The aim is to find, among 13 films with (010) faces, one whose surface energy comes to 1.22 J/m², within 0.07 J/m². I ran optB88-vdW in CP2K 2026.2 for one candidate at a time. The table below lists the mean nearest-neighbour distance of each candidate, taken from earlier calculations.

\begin{tabular}{lrrr}
\hline
candidate & crystal structure & film & mean nearest-neighbour distance (Å) \\
\hline
CsI3(010) & Pnma & 10.2 Å & 3.2073 \\
Li2O(010) & Pnma & 4.6 Å & 1.8401 \\
RbAuI3(010) & C2/m & 11.8 Å & 2.8970 \\
YIrC2(010) & Amm2 & 11.6 Å & 1.8465 \\
Al4SbAs2P(010) & Cm & 8.1 Å & 2.4415 \\
TiGe2(010) & Fddd & 10.7 Å & 2.6405 \\
Nb2AsP(010) & Imm2 & 3.4 Å & 2.4672 \\
PtI2(010) & P2\_1/c & 12.8 Å & 2.6494 \\
ZrTiO4(010) & P2\_12\_12 & 12.8 Å & 1.9240 \\
LaCO(010) & C2/m & 4.0 Å & 1.9232 \\
Sc2GeTe2Se2(010) & Imm2 & 8.7 Å & 2.6875 \\
TiWO4(010) & Cmmm & 3.4 Å & 1.9323 \\
SnS(010) & Pnma & 8.0 Å & 2.5818 \\
\hline
\end{tabular}

The choice of candidates follows earlier results for films with (010) faces: there, those whose mean nearest-neighbour distance is larger mostly have a surface energy that is lower.

I calculated Sc2GeTe2Se2(010) first. The result was 0.41 J/m². That is too low, so I moved to a crystal with a smaller mean nearest-neighbour distance: ZrTiO4(010), at 1.9240 Å. It gave 1.42 J/m². A straight line through the last two results puts the target at a mean nearest-neighbour distance of about 2.0752 Å. Of the candidates left, TiWO4(010) comes nearest with 1.9323 Å, and it gave 1.25 J/m². Since this result is within the tolerance, I stopped here. This is the crystal the search was for.